## Target volume per atom within a set of crystals that contain barium

The task is to find, among 12 crystals that contain barium, one with a volume per atom of 17.3 Å³ within 0.7 Å³. The volume per atom is calculated with PBEsol in Quantum ESPRESSO, candidate by candidate. The mean atomic mass of each candidate is already known:

<table>
<tr><th>candidate</th><th>mean atomic mass (u)</th></tr>
<tr><td>BaSrSn (half-Heusler)</td><td>115</td></tr>
<tr><td>Ba2SrCaNb4O12 (I4/mmm)</td><td>48</td></tr>
<tr><td>BaHgTe2 (R-3m)</td><td>148</td></tr>
<tr><td>Ba3MgS4 (Pm-3m)</td><td>71</td></tr>
<tr><td>Ba2Hf2S3O3 (Fmmm)</td><td>78</td></tr>
<tr><td>Ba2Li2CS (P-6m2)</td><td>55</td></tr>
<tr><td>Ba2C2S2IN2Cl (Pm)</td><td>55</td></tr>
<tr><td>BaCa3O (Pm-3m)</td><td>55</td></tr>
<tr><td>Ba2ZrTiSe6 (P-3m1)</td><td>89</td></tr>
<tr><td>Ba3Se2S (Immm)</td><td>100</td></tr>
<tr><td>BaCO3 (R-3c)</td><td>39</td></tr>
<tr><td>BaHgO2 (R-3m)</td><td>92</td></tr>
</table>

For crystals that contain barium, earlier results link a higher mean atomic mass mostly to a larger volume per atom. The next candidate is chosen accordingly.

Run 1, Ba2C2S2IN2Cl: 24.7 Å³. The result is above the target, so the next candidate has a lower mean atomic mass. BaCO3, at 39 u, gives 16.9 Å³. This is the crystal that was looked for, and the search ends.